Screening crystals that contain chromium for a target entropy at 298 K

Target: an entropy at 298 K of 19.5 J/(K·mol of atoms), within 0.3 J/(K·mol of atoms), among 9 crystals that contain chromium. Each candidate is calculated in turn using PET-OMAD-S in UPET.

For each candidate, the mean nearest-neighbour distance from earlier calculations is as follows.

<table>
<tr><th>candidate</th><th>mean nearest-neighbour distance (Å)</th></tr>
<tr><td>CrMo (CsCl type)</td><td>2.58</td></tr>
<tr><td>CrMo3 (Fm-3m)</td><td>2.65</td></tr>
<tr><td>CaCrO4 (I4_1/amd)</td><td>1.76</td></tr>
<tr><td>VCr (CsCl type)</td><td>2.49</td></tr>
<tr><td>Cr3Mo (Fm-3m)</td><td>2.51</td></tr>
<tr><td>VCr3 (Fm-3m)</td><td>2.46</td></tr>
<tr><td>Cr3Si (Pm-3n)</td><td>2.30</td></tr>
<tr><td>CrB (I4_1/amd)</td><td>1.95</td></tr>
<tr><td>CrW3 (Fm-3m)</td><td>2.67</td></tr>
</table>

For crystals that contain chromium, earlier data link a larger mean nearest-neighbour distance to a higher entropy at 298 K in most cases, and this steers the selection.

The search starts with CrMo3, which gives 27.9 J/(K·mol of atoms).

That is too high. The next candidate has a smaller mean nearest-neighbour distance: CrB (1.95 Å), which gives 13.5 J/(K·mol of atoms).

Drawing a straight line through the last two points gives a mean nearest-neighbour distance of roughly 2.24 Å. Nearest among the rest is Cr3Si (2.30 Å), yielding 19.6 J/(K·mol of atoms).

Close enough to 19.5 J/(K·mol of atoms), so this crystal is the one looked for.